Runs with PBE in ABINIT are to find the biaxial strain in its plane at which the band gap of Sn2CO2 (single layer) is 0.871 eV, within 0.030 eV. All structures had been relaxed with PBEsol before these calculations. Runs are possible only at 0, +1.5, +3 and +6 %.

Start at 0 %, giving 1.023 eV. Value too high at the extreme setting of the first run. That leaves settings on one side only. Next: +1.5 %, giving 0.983 eV. A straight line through the last two results points to about +5.7 %. +6 % is the nearest setting and gives 0.793 eV. By a linear estimate the target lies at about +4.2 %. Next run at +3 %, the nearest setting: 0.928 eV. Between +3 % and +6 % the result crosses the target of 0.871 eV, but both miss the tolerance, and there is no setting between them. Best result: 0.928 eV, for +3 %. A straight line between the two reaches the target near +4.3 %.